In-plane stress of Al2PN (R3m) as a function of biaxial strain in the (0001) plane

The question is at which biaxial strain in the (0001) plane the in-plane stress of Al2PN (R3m) reaches -2.923 GPa, within 0.300 GPa. We answer it with PBE calculations in VASP. Keep in mind that the calculations are available at -1.5, -0.75, +0.75 and +1.5 % and at no other settings.

Run 1 is at +0.75 % and yields 1.698 GPa.
The current value is too high, and more stretching needs more tensile stress. This points to -1.5 % as the next setting. The run gives -3.128 GPa.
This is acceptably close to the target of -2.923 GPa, so the search is complete.
For reference, interpolating between the runs puts exactly -2.923 GPa at about -1.404 %.